Which of 12 germanium-doped crystals has a change in volume per atom of -1.19 %, within 0.10 %? The change in volume per atom is calculated with PBEsol in GPAW, one candidate at a time.

Each candidate's distance to the site's neighbours, taken from earlier calculations, is listed below.

```
candidate   crystal structure                                                               defect  mean distance to neighbours (Å)
NbAl3                  I4/mmm                                           Ge-doped, cell of 36 atoms                             2.82
VZn2BAs4                  I-4                                           Ge-doped, cell of 32 atoms                             2.44
Zn2PI                     R3m                                           Ge-doped, cell of 28 atoms                             2.40
V6GaSi                   Pm-3                                           Ge-doped, cell of 32 atoms                             2.63
WC                       Immm  Ge-doped, −1.5% biaxial strain in the (110) plane, cell of 32 atoms                             2.44
Ga2InAs3                 Imm2                                           Ge-doped, cell of 30 atoms                             2.48
MnAlCoSi                F-43m                                           Ge-doped, cell of 32 atoms                             2.45
SiS2                   P2_1/c                                           Ge-doped, cell of 36 atoms                             2.24
InAs              zinc blende                                           Ge-doped, cell of 32 atoms                             2.59
GaInCu2Se4                I-4                                           Ge-doped, cell of 32 atoms                             2.55
Ta6SnPb                  Pm-3                                           Ge-doped, cell of 32 atoms                             2.86
Li3BS3                   Pnma                                           Ge-doped, cell of 28 atoms                             2.24
```

In earlier results for germanium-doped crystals, distances to the site's neighbours and changes in volume per atom mostly move in opposite directions, a larger distance to the site's neighbours going with a smaller change in volume per atom. This guides the choice.

The first run, for Ge-doped GaInCu2Se4, gives 0.82 %. Above the target, so a larger distance to the site's neighbours is needed: Ge-doped Ta6SnPb, at 2.86 Å, gives -1.20 %. This crystal is therefore the answer, found after two runs.